Setting the volume per atom of Hf2TiVN4 (Cmmm) by variation of biaxial strain in the (001) plane

The biaxial strain in the (001) plane giving a volume per atom of 10.900 Å³ ± 0.020 Å³ for Hf2TiVN4 (Cmmm) is sought. Runs are made with MACE-MPA-0 in MACE 0.3.16. The available settings are limited to -1, 0, +1 and +2 %.

Run 1, at 0 %: 10.632 Å³.

Because stretching a crystal usually gives it more volume, and the value obtained so far is too low, the search was moved to +1 %. This run gave 10.763 Å³.

A straight line through the last two runs reaches the target at about +2.0 %. The nearest available setting, +2 %, gives 10.899 Å³.

This is within the tolerance, and the search ends.

A record of all runs, in chronological order, is given below.

```
strain (%)  volume per atom (Å³)
0                         10.632
1                         10.763
2                         10.899
```